## The share of Te replaced by S at which PdTe2 (Pa-3) reaches a target volume per atom

We look for the share of Te replaced by S at which the volume per atom of PdTe2 (Pa-3) reaches 17.541 Å³ within 0.400 Å³, and answer this with MACE-MPA-0 calculations in MACE 0.3.16. Only the settings 0, 37.5, 62.5, 75 and 100 % are open to calculation.

We start at 75 % and obtain 18.938 Å³. This lies above the target, and a single run does not show which way to go, so we make a second run at 100 %, which gives 17.360 Å³. This is close enough to the target of 17.541 Å³, which ends the search after two runs. Between the runs, the value of exactly 17.541 Å³ corresponds to about 97.1 %.